Which of 15 films with (0001) faces has a surface energy of 2.6 J/m², within 0.1 J/m²? To answer this, the surface energy is calculated candidate by candidate at the MEAM level using LAMMPS 22 Jul 2025. The table below gives the mean nearest-neighbour distance of each candidate, taken from previous calculations.

```
candidate	crystal structure	film	mean nearest-neighbour distance (Å)
CoNi3(0001)	P6_3/mmc	8.0 Å	2.458
Cu(0001)	hcp	10.3 Å	2.521
Fe2Ni(0001)	CdI2 type	4.8 Å	2.393
Al3Ni2(0001)	P-3m1	14.8 Å	2.442
Ti(0001)	hcp	18.6 Å	2.876
TiNi3(0001)	P6_3/mmc	14.4 Å	2.507
FeCo2(0001)	CdI2 type	6.2 Å	2.507
LiMg2(0001)	P6_3/mmc	22.7 Å	3.010
CoCu2(0001)	P-3m1	12.7 Å	2.523
Ni(0001)	hcp	4.1 Å	2.486
Fe4CoNi2(0001)	R-3m	11.5 Å	2.406
Co(0001)	hcp	6.0 Å	2.455
Fe4Co(0001)	R-3m	4.1 Å	2.363
MnFe2(0001)	CdI2 type	4.9 Å	2.399
Ag(0001)	P6_3/mmc	16.4 Å	2.855
```

Among films with (0001) faces, previous calculations show that a larger mean nearest-neighbour distance generally accompanies a lower surface energy. The selection is informed by this correlation. The initial calculation, for Fe4Co(0001), returns a surface energy of 2.8 J/m². With the value too high, a larger mean nearest-neighbour distance is sought, and Al3Ni2(0001) (2.442 Å) is selected. It returns 1.2 J/m². The last two results, joined by a straight line, point to a mean nearest-neighbour distance of about 2.373 Å. Among the candidates left, Fe2Ni(0001) is nearest, with 2.393 Å, and gives 2.3 J/m². On the basis of the results obtained and the rule guiding the search, the sought crystal is expected to have a mean nearest-neighbour distance between 2.363 Å and 2.393 Å. None of the remaining untested candidates falls within this interval, and the search therefore ends without a match after three runs. The closest result was obtained for Fe4Co(0001), at 2.8 J/m².